Among 10 crystals of space group P6_3/mmc that contain oxygen, we look for one whose band gap is 2.261 eV, to within 0.090 eV. Each candidate is calculated separately with LDA, using SIESTA. All structures had first been relaxed with PBEsol, and the calculations were then done on those structures. We already know the mean atomic mass of each crystal, and the table gives these values.

<table>
<tr><th>candidate</th><th>mean atomic mass (u)</th></tr>
<tr><td>KLiO2</td><td>20</td></tr>
<tr><td>KCuO</td><td>40</td></tr>
<tr><td>KAgO</td><td>54</td></tr>
<tr><td>AlInO3</td><td>38</td></tr>
<tr><td>KAuO</td><td>84</td></tr>
<tr><td>LiNbO2</td><td>33</td></tr>
<tr><td>ScInO3</td><td>42</td></tr>
<tr><td>NiAuO2</td><td>72</td></tr>
<tr><td>Zn2Al2O5</td><td>29</td></tr>
<tr><td>InAuO2</td><td>86</td></tr>
</table>

In earlier results for crystals of space group P6_3/mmc that contain oxygen, crystals whose mean atomic mass is higher mostly have a band gap that is smaller. This gives us a reasonable order in which to try the candidates. We start the search with ScInO3 and obtain 2.051 eV. Since the value is too low, the next candidate should have a lower mean atomic mass. We take AlInO3, with 38 u, which gives 2.264 eV. With this, the target of 2.261 eV is met, and the search among the crystals ends.